To find which of 12 crystals that contain gallium reaches a minimum direct gap of 1.091 eV within 0.080 eV, we ran HSE06@PBE calculations in GPAW 26.7.0, one candidate at a time. Before these calculations, all structures had already been relaxed with PBEsol.

We used the known mean atomic mass of the candidates, listed here.

| candidate | mean atomic mass (u) |
|---|---|
| GaAl3N4 (Pm-3m) | 25.8 |
| Al2Ga3AsP4 (Cm) | 46.2 |
| ZnGa2Te4 (I-4) | 102.2 |
| LiGaS2 (P-3m1) | 35.2 |
| GaIn5As2P4 (P1) | 76.5 |
| BaLiGaP2 (I-4m2) | 55.2 |
| Sr6GaAs5 (P6_3/mcm) | 80.8 |
| YGaInN3 (Cm) | 52.6 |
| GaInB2N4 (P3m1) | 32.8 |
| AlGa2InO6 (R3) | 37.7 |
| YGa4BN6 (P3m1) | 38.6 |
| Ga2InBN4 (Cm) | 40.1 |

We used a trend from earlier results for crystals that contain gallium: those with a higher mean atomic mass mostly have a smaller minimum direct gap.

For Ga2InBN4, the first candidate, the result was 2.304 eV. Since the result was too high, we chose GaIn5As2P4, with a higher mean atomic mass (76.5 u). Its result was 1.152 eV. So this was the crystal in question, found after two runs.